Finding the pressure at which ZnO (rock salt) reaches a given minimum direct gap

I looked for the pressure at which the minimum direct gap of ZnO (rock salt) comes to 2.8 eV, within 0.1 eV, using PBEsol in VASP 6.6.1. Settings other than 0, 3, 6 and 12 GPa cannot be run.

Starting at 0 GPa gives 2.2 eV. With the first run at the limit of the range giving a value that was too low, every remaining setting lies on one side of it. Next in line was 3 GPa, which gave 2.3 eV. Still short of the target in the right direction. A run at 6 GPa, further on, gives 2.5 eV. A straight line through the last two runs reaches the target at about 10.5 GPa. The nearest available setting is 12 GPa, which gives 2.7 eV. The result is within the tolerance. The search is finished after four runs.